**A search through crystals that contain tin for a given band gap**

The task is to pick out, among 13 crystals that contain tin, one with a band gap of 0.819 eV, within 0.060 eV. Each candidate is calculated in turn with LDA in CP2K 2026.2.

For every candidate, the mean atomic mass is known in advance and given in the following table.

\begin{tabular}{lrr}
\hline
candidate & structure & mean atomic mass (u) \\
\hline
MgZn2SnO4 & Cm & 42.2 \\
ZnNiSn2 & P-3m1 & 90.4 \\
SnO2 & Pbcn & 50.2 \\
Ge2SnSe3 & P3m1 & 83.5 \\
KLaSn2O6 & I-42m & 51.1 \\
Hg6Sn2TeSe7 & Pm & 132.6 \\
ZrSnSe4 & I-4 & 87.6 \\
Si3Sn & Cmcm & 50.7 \\
CdSnP2 & I-42d & 73.3 \\
Ga3Sn5 & R-3m & 100.3 \\
Al2CuSnS5 & P3m1 & 44.1 \\
SnPbTe2 & Pmm2 & 145.3 \\
SnPbSeS & P3m1 & 109.2 \\
\hline
\end{tabular}

The choice is guided by a trend seen in earlier results for crystals that contain tin: those with a higher mean atomic mass mostly have a smaller band gap. For Hg6Sn2TeSe7, the first crystal tried, the result is 0.000 eV. Since the value is below the target, the search moves to a crystal with a lower mean atomic mass, namely ZrSnSe4 (87.6 u), which gives 0.813 eV. The result sits close enough to the target to settle the matter, and the search ends with this crystal after two runs.